**Picking one of the films with (110) faces that contain fluorine by its ionisation energy**

I searched 14 films with (110) faces that contain fluorine for one with an ionisation energy of 7.444 eV, allowing 0.200 eV either way. The ionisation energy of each candidate came from a separate HSE06@PBE calculation in GPAW. For the crystal structures, a relaxation with another method, PBEsol, was done first.

Previous calculations provide the band gap of all candidates, as follows:

| candidate | crystal structure | film | band gap (eV) |
|---|---|---|---|
| SrPbF4(110) | – | 8 Å, Pb at the surface | 5.7 |
| Na2HF(110) | P4/mmm | 4.7 Å | 4.7 |
| SrF2(110) | fluorite | 6.1 Å | 7.2 |
| Na4H3F(110) | P4/mmm | 7.1 Å | 4.3 |
| HfNF(110) | half-Heusler | 9.1 Å | 4.3 |
| LiAlF4(110) | – | 9 Å, F at the surface | 8.9 |
| KF(110) | rock salt | 9.4 Å | 6.6 |
| MgF2(110) | rutile | 13.1 Å | 8.2 |
| MgZnHF3(110) | Cmcm | 13.5 Å | 7.1 |
| NaF(110) | rock salt | 6.6 Å | 6.9 |
| Li3Al3Cl2F10(110) | – | 9 Å, Cl at the surface | 6.8 |
| CsF(110) | rock salt | 6.3 Å | 5.9 |
| Cs2InAgF6(110) | Fm-3m | 12.7 Å | 4.1 |
| Li3Al3Br2F10(110) | – | 9 Å, Br at the surface | 5.9 |

A helpful pattern from earlier work on films with (110) faces that contain fluorine is that those with a larger band gap mostly have a higher ionisation energy. We can use that to decide which candidate to try.

1. The search begins with LiAlF4(110). Its ionisation energy is 11.489 eV.
2. Too high, so the next choice is a crystal whose band gap is smaller. That is CsF(110), at 5.9 eV, and it comes out at 6.699 eV.
3. Drawing a straight line through the last two points, the target should lie near a band gap of 6.4 eV. The closest remaining candidate is KF(110) at 6.6 eV, which gives 7.412 eV.

At 7.412 eV, the result for KF(110) is within the tolerance, and the search stops after three runs.